The aim of this search is to find which of 8 crystals of space group Pmm2 that contain silver has a shear modulus of 32.43 GPa, within 1.00 GPa. The shear modulus is calculated for one candidate at a time with PET-OMat-S in UPET. Earlier calculations provide the volume per atom for every candidate, as set out in the following table.

| candidate | volume per atom (Å³) |
|---|---|
| Sc2ZrNbAg4 | 19.45 |
| Cu3Ag3Sn2 | 17.07 |
| Ag2AuRu | 16.71 |
| Sc2TiNbAg4 | 18.75 |
| AgIrWMo | 15.61 |
| Ni2Cu3AgSn2 | 14.68 |
| CuAgSnBi | 23.06 |
| Sc2HfNbAg4 | 19.32 |

Earlier results for crystals of space group Pmm2 that contain silver show that those with a larger volume per atom mostly have a lower shear modulus, and this guides the choice of candidates.

The first candidate is AgIrWMo, whose shear modulus comes out as 100.18 GPa.

The last result is too high, so a crystal with a larger volume per atom was taken next: CuAgSnBi, with a volume per atom of 23.06 Å³. It gave 12.60 GPa.

The last result is too low, so a crystal with a smaller volume per atom was taken next: Sc2ZrNbAg4, with a volume per atom of 19.45 Å³. It gave 28.09 GPa.

A linear estimate from the last two results suggests a volume per atom of roughly 18.44 Å³. The closest remaining candidate is Sc2TiNbAg4, with 18.75 Å³, whose calculation yielded 32.21 GPa.

This crystal meets the requirement, and the search is accordingly closed.